## Searching crystals that contain potassium for a wanted minimum direct gap

Take 10 crystals that contain potassium. We look for a minimum direct gap of 2.743 eV, with a tolerance of 0.200 eV. We calculate one crystal after another with r2SCAN in VASP. For each candidate, the mean atomic mass is already known. Here it is:

```
candidate            mean atomic mass (u)
KAlC2O6 (R-3)                       18.61
K5PS4Cl2 (Amm2)                     35.47
Cs2KInI6 (Fm-3m)                   118.11
KHf2BiO6 (Pmm2)                     70.11
Cs2K3NaTeO2 (P-4m2)                 62.86
KYSn2O6 (Fm-3m)                     46.14
K2GaBO4 (F-43m)                     27.84
KAsCO (R3m)                         35.51
KYTi2O6 (P4/mmm)                    31.97
KHF2 (I4/mcm)                       19.53
```

For crystals that contain potassium, a higher mean atomic mass mostly goes with a smaller minimum direct gap. That is what earlier results show. So it guides which candidate we pick.

First up is KAlC2O6, which gives 5.683 eV. The result is too high, so the next mean atomic mass should be higher. Cs2K3NaTeO2 has 62.86 u. It gives 0.403 eV. Draw a straight line through the last two results. It puts the target at a mean atomic mass of about 43.25 u. Of the crystals left, KYSn2O6 comes nearest, at 46.14 u. It gives 2.489 eV. The last two results define a straight line. That line reaches the target near a mean atomic mass of 44.10 u. So we take KAsCO, at 35.51 u, and get 3.604 eV. Let me write down the range: 35.51 u to 46.14 u. That is where the mean atomic mass of the crystal we want should fall, given the rule and the results so far. Next to it go the untried candidates. None of them fits inside the range. The search closes after four runs, with KYSn2O6 nearest at 2.489 eV.